Calculations with PBEsol in the unnamed plane-wave code determine which thickness of a film with (10-10) faces brings the mean nearest-neighbour distance of W2Mo (CdI2 type) to 2.46 Å, within 0.01 Å. Only the settings 3.9, 7.7, 11.6 and 15.4 Å are accessible to the calculations.

The search starts at 7.7 Å, which gives 2.57 Å. This is above the target. One run does not show which direction lowers the value, so a second run is made at 15.4 Å. It gives 2.64 Å. Since the result moved away from the target, the search turns to 3.9 Å. It gives 2.46 Å. With this result inside the tolerance of the target, the search is complete.